## Tuning the minimum direct gap of NaLaHfSnO6 (I-4) by strain along [110] under uniaxial stress

I want the strain along [110] under uniaxial stress at which the minimum direct gap of NaLaHfSnO6 (I-4) reaches 4.495 eV, within 0.004 eV. I calculate it with MS2 in VASP 6.6.1. I relaxed all crystal structures with r2SCAN before these calculations. I can only run the calculation at -1.6, -0.8, 0, +0.8 and +1.6 %.

At +1.6 % the result is 4.359 eV. Since the first run sat at an extreme setting and gave too low a value, only one direction is left to search. The next run used 0 %. It gave 4.461 eV. Drawing a straight line through the last two results, I expect the target at about -0.53 %. At -0.8 %, the nearest setting, the result is 4.484 eV. Closer, not there yet. I continue to -1.6 % and get 4.504 eV. The results for -1.6 % and -0.8 % lie on either side of 4.495 eV, and these two settings are neighbours. Both are outside the tolerance, so the search stops here. -1.6 % comes closest, with 4.504 eV. A linear estimate gives -1.24 % for the target.